### Strain along [0001] under uniaxial stress required for a given volume per atom of Al3Sb2As (P3m1)

At which strain along [0001] under uniaxial stress does the volume per atom of Al3Sb2As (P3m1) equal 28.398 Å³, within 0.050 Å³? LAK calculations in VASP are used to answer this. Runs are available at -3, -1.5, 0, +1.5 and +3 % and at no intermediate or further settings.

A first run at +3 % results in 28.847 Å³.

Because stretching a crystal usually gives it more volume, a value that is too high indicates which side to search. The next setting was 0 %, and the result was 28.297 Å³.

The target lies between the results at 0 % and +3 %, so the next run is at +1.5 %, between them. It gives 28.567 Å³.

No available setting meets the target. The neighbouring settings 0 % and +1.5 % give results on either side of 28.398 Å³, both outside the tolerance. 0 % comes closest with 28.297 Å³, and linear interpolation places the target at about +0.6 %.